The band gap of BaTiO3 (Amm2) should come to 2.219 eV, within 0.009 eV. The strain along [010] under uniaxial stress that achieves this is sought with PBEsol in SIESTA. Runs are possible only at 0, +1, +2 and +3 %.

The first run, at 0 %, gives 2.035 eV. Already at an end of the range, the first run gave a value that is too low. That leaves settings on one side only. Next is +2 %, which gives 2.152 eV. By a linear estimate, the target lies near +3.1 %. The next run uses the nearest setting, +3 %, and returns 2.216 eV. Here the search ends, since the result is within the tolerance.